Among 13 crystals that contain gallium, one is sought whose lattice thermal conductivity at 300 K equals 48.4 W/(m K) within 1.0 W/(m K). Each candidate is calculated in turn with PET-OMat-S+D3(BJ) in UPET 0.3.1.

Each candidate's mean atomic mass is known beforehand and appears in the following table.

```
candidate	structure	mean atomic mass (u)
Ga2BiAs	P-4m2	105.84
Al5GaSb6	P3m1	77.93
Ga5InSb6	P3m1	99.50
Ga4In3Sb7	R3m	105.41
GaAlAs2	P3m1	61.64
Ga4In3P7	R3m	60.01
Al5GaAs6	P3m1	54.51
ScGaN2	P3m1	35.67
GaAlSb2	P-4m2	85.06
AlGa2P2N	Cm	40.40
GaInBP3	P3m1	48.05
Al2GaAs3	P3m1	58.08
Ga3InAs4	P-43m	77.96
```

Earlier results for crystals that contain gallium indicate that the mean atomic mass and the lattice thermal conductivity at 300 K mostly move in opposite directions. Candidates with a higher mean atomic mass are therefore expected to have a lower lattice thermal conductivity at 300 K.

The first calculation is made for Ga4In3P7 and yields 28.4 W/(m K). This is too low, so the next candidate should have a lower mean atomic mass: ScGaN2, with 35.67 u. It gives 47.8 W/(m K). Since this result is within the tolerance of the target value, the search among the candidates is complete.